## Volume per atom of PbO (Pbcm) as a function of share of O replaced by S

The share of O replaced by S at which the volume per atom of PbO (Pbcm) comes to 25.73 Å³, within 0.30 Å³, is sought. Calculations were performed with rVV10 in the unnamed plane-wave code. No settings other than 0, 25, 50, 75 and 100 % were considered in the calculations.

The first run, at 50 %, gives 25.12 Å³. The value is too low. Since one run does not show which way to go, a second run is made at 0 %. It gives 19.97 Å³. The direction of the last step proved wrong, and the setting is changed to 75 %, on the other side. This gives 26.52 Å³. The closest result, 25.12 Å³, was obtained with 50 %, but it lies outside the tolerance, as does the result for the other neighbouring setting. Of the two settings, 50 % and 75 %, neither reaches 25.73 Å³, which lies between their results. Linear interpolation gives about 61 %.